The aim here is to find the biaxial strain in the (010) plane that gives FeH4Cl2O2 (C2/m) a volume per atom of 11.95 Å³ within 0.01 Å³. All calculations were done with PBEsol in the unnamed code. Only 0, +0.5, +1 and +1.5 % can be used as settings.

At 0 %, the first calculation yields 11.89 Å³. At this point the result was too low. It is known that stretching a crystal usually gives it more volume, so the next run used +0.5 % and gave 11.95 Å³. That is close enough to the target of 11.95 Å³, and no further runs were needed.